This section follows a search for the biaxial strain in the (001) plane that gives MgZnCd2Te4 (I-4) a minimum direct gap of 2.431 eV, within 0.005 eV, the minimum direct gap being calculated with TASK in GPAW. It should be said that the structures were not relaxed in these calculations but had been relaxed beforehand with PBE. It should be kept in mind that the available settings are restricted to -1, -0.5, 0, +0.5 and +1 %, and no calculation can be performed between or beyond them.

Starting at -1 %, one obtains 2.529 eV. The search began at an end of the available settings, where the result proved too high. With every remaining option on the opposite side, the natural next step was -0.5 %, and it produced 2.524 eV. The change was in the right direction but fell short, and a run at +0.5 %, further along, gives 2.473 eV. Taking the last two results as lying on a straight line gives an estimate of about +1.32 % for the target. The closest setting available is +1 %, where the calculation gives 2.429 eV. The value is within the tolerance, so the search stops at this point.

The runs described above are collected in the following table in the order in which they were carried out.

| strain (%) | minimum direct gap (eV) |
|---|---|
| -1 | 2.529 |
| -0.5 | 2.524 |
| 0.5 | 2.473 |
| 1 | 2.429 |